### Search for a wanted defect formation energy among zinc vacancies

Out of 13 zinc vacancies, one with a defect formation energy of 4.71 eV is wanted, within 0.10 eV. The defect formation energy of each candidate is calculated separately, with PBE in Quantum ESPRESSO 7.5.

The table below lists the outward shift of the neighbours of every candidate, taken from earlier calculations.

```
candidate   crystal structure                                                                    defect  mean outward shift of neighbours (Å)
Zn2SeS                  P-4m2       Zn vacancy, +3% biaxial strain in the (001) plane, cell of 31 atoms                                 -0.01
ZnO                       R3m       Zn vacancy, +1% biaxial strain in the (111) plane, cell of 31 atoms                                  0.22
ZnS                     I-4m2     Zn vacancy, −1.2% biaxial strain in the (001) plane, cell of 31 atoms                                 -0.05
ZnCdHgS3                 P3m1                                              Zn vacancy, cell of 23 atoms                                  0.03
Zn2Cd3SeS4                R3m                       Zn vacancy (next to 3 S and 1 Se), cell of 29 atoms                                  0.02
ZnCdTeSe                   Cm  Zn vacancy, +2.25% biaxial strain in the (11-20) plane, cell of 31 atoms                                 -0.09
Zn6Te2Se3S               P3m1                                Zn vacancy (site 5 of 6), cell of 35 atoms                                  0.10
Zn3CdO4                  P3m1                                Zn vacancy (site 1 of 3), cell of 31 atoms                                  0.20
ZnBeO2                   P3m1                                              Zn vacancy, cell of 35 atoms                                  0.01
ZnAu                CsCl type                                              Zn vacancy, cell of 31 atoms                                 -0.05
ZnCdSeS                  Pmm2                                              Zn vacancy, cell of 31 atoms                                 -0.05
MgZnO2                   R-3m                                              Zn vacancy, cell of 27 atoms                                  0.14
Zn3Te2Se               Cmc2_1                                Zn vacancy (site 1 of 3), cell of 23 atoms                                 -0.18
```

Since earlier results for zinc vacancies mostly pair a larger outward shift of the neighbours with a higher defect formation energy, the outward shift of the neighbours of each candidate serves as a guide to its defect formation energy.

First, the Zn vacancy in ZnS is calculated, giving 2.42 eV. This is too low, so the next candidate has a larger outward shift of the neighbours: the Zn vacancy in MgZnO2, whose outward shift of the neighbours is 0.14 Å. It gives 4.69 eV. This crystal meets the requirement, and the search ends here.